**Screening point defects in crystals that contain selenium for a target change in volume per atom**

Among 10 point defects in crystals that contain selenium, which one has a change in volume per atom equal to 0.496 %, to within 0.100 %? We answer this by calculating the change in volume per atom of candidates in turn, using rev-vdW-DF2 in VASP. From earlier calculations, the distance to the site's neighbours of each candidate is already known, as listed below.

| candidate | crystal structure | defect | mean distance to neighbours (Å) |
|---|---|---|---|
| Mo2SeS3 | P-6m2 | Cl-doped, cell of 36 atoms | 2.48 |
| WTeSe | Pnnm | As-doped, cell of 24 atoms | 2.57 |
| TiMoSe2S2 | P3m1 | As-doped, cell of 24 atoms | 2.73 |
| In2TeSe | P6_3mc | Pb-doped, cell of 32 atoms | 2.99 |
| PtSeS | P3m1 | 8.33% P | 2.41 |
| TiMoSe4 | P-6m2 | Al-doped, cell of 24 atoms | 2.58 |
| W4Se5S3 | P3m1 | As-doped, cell of 36 atoms | 2.55 |
| Mo2TeSe3 | P3m1 | Zr-doped, cell of 24 atoms | 2.73 |
| NbMo3Se8 | P-6m2 | As-doped, cell of 36 atoms | 2.55 |
| BiSe | P-3m1 | Sb-doped, cell of 36 atoms | 2.97 |

Earlier results for point defects in crystals that contain selenium show that those with a larger distance to the site's neighbours mostly have a larger change in volume per atom. We use this to guide the choice.

Starting with PtSeS with 8.33% P, the calculation gives -0.987 %. Too low, so a larger distance to the site's neighbours is wanted. We take As-doped TiMoSe2S2 (2.73 Å), which yields -0.637 %. That is too low, so we turn to a crystal with a larger distance to the site's neighbours: Sb-doped BiSe, whose distance to the site's neighbours is 2.97 Å. It gives -0.248 %. To bring the value up, we move to Pb-doped In2TeSe, whose distance to the site's neighbours of 2.99 Å is larger. Its result is 0.512 %. That matches the target of 0.496 %, so this crystal is the one sought.